Setting the mean nearest-neighbour distance of CaMgSi2O6 (C2/c) by adjusting the biaxial strain in the (001) plane

At what biaxial strain in the (001) plane does CaMgSi2O6 (C2/c) reach a mean nearest-neighbour distance of 1.7394 Å, to within 0.0006 Å? Calculations with PBEsol in VASP 6.6.1 answer this. Only the settings -2, -1, 0, +1 and +2 % are available for runs.

We start at 0 %, which gives 1.7364 Å. The value so far is too low. Since stretching a crystal usually moves its atoms apart, the next run moves to +2 %, which gives 1.7408 Å. On a straight line through the two most recent points, the target would be met at about +1.4 %. The closest available setting, +1 %, gives 1.7394 Å. That is close enough to the target of 1.7394 Å, and the search stops after three runs.